### Searching crystals that contain tin for a chosen density of states near the Fermi level

Among 10 crystals that contain tin, we look for a density of states near the Fermi level of 0.8 states/eV per atom, within 0.1 states/eV per atom. Calculations with RPBE in SIESTA 5.4.2 handle one candidate at a time. The geometries used here were relaxed in advance with PBEsol.

We already know the mean atomic mass of all candidates. Here it is:

```
candidate  structure  mean atomic mass (u)
Cu2AgSn        P-6m2                 88.42
CdSnPbTe3       I4mm                136.85
CuAg5Sn2          Pm                105.04
CdSnTeSe          Cm                109.42
MnSnPN          P3m1                 54.66
CdSnSbCl        Pmmn                 97.08
CdSnSbBr        Pmmn                108.20
MnSnBiN         P3m1                 99.16
WSnO4           Cmmm                 61.09
Co3Cu3Sn2       Amm2                 75.61
```

Earlier results for crystals that contain tin show a pattern. Those with a higher mean atomic mass mostly have a lower density of states near the Fermi level. That helps steer the search. The search opens with CdSnPbTe3. Its density of states near the Fermi level is 0.1 states/eV per atom. The result falls short. We turn to a crystal with a lower mean atomic mass: Co3Cu3Sn2, at 75.61 u. Its result is 1.0 states/eV per atom. By a linear estimate, the target sits at a mean atomic mass of about 89.22 u. The best match left is Cu2AgSn, whose mean atomic mass is 88.42 u. The calculation gives 0.3 states/eV per atom. The search ends here without a match. Judging by the results so far and the rule that guided the search, the wanted crystal should have a mean atomic mass between 75.61 u and 88.42 u. None of the untried candidates falls in that range. The closest result came from Co3Cu3Sn2, with 1.0 states/eV per atom.